# Target mean nearest-neighbour distance of MgGeN2 (R-3m): search over biaxial strain in the (0001) plane

The biaxial strain in the (0001) plane at which the mean nearest-neighbour distance of MgGeN2 (R-3m) comes to 2.055 Å, within 0.002 Å, is sought. Calculations were performed with PBEsol in the unnamed plane-wave code. No settings other than -2, -1, 0, +1 and +2 % were considered in the calculations.

The search is started at 0 %, where 2.079 Å is obtained.

The next run used -2 %, which gave 2.055 Å. This setting was chosen on the side indicated by physics, since stretching a crystal usually moves its atoms apart and the preceding value was too high. The target 2.055 Å is thereby reached within the tolerance, and no further runs were made.